Which strain along [0001] under uniaxial stress gives CoCuAg2 (R3m) the wanted density

This search looks for the strain along [0001] under uniaxial stress that gives CoCuAg2 (R3m) a density of 9.62 g/cm³, within 0.01 g/cm³. Each run is a calculation with PBE in VASP. Runs were possible at a fixed set of values, namely -3, -2, -1 and 0 %.

The search begins at 0 %, which gives 9.49 g/cm³.
The value stands too low at this point. Because stretching a crystal usually lowers its density, the right move is clear. The search goes to -1 %. There it finds 9.54 g/cm³.
Following a straight line through the last two points leads to about -2.6 %. The nearest setting on offer is -3 %, and it yields 9.62 g/cm³.
The value falls within the tolerance. With three runs, the search is complete.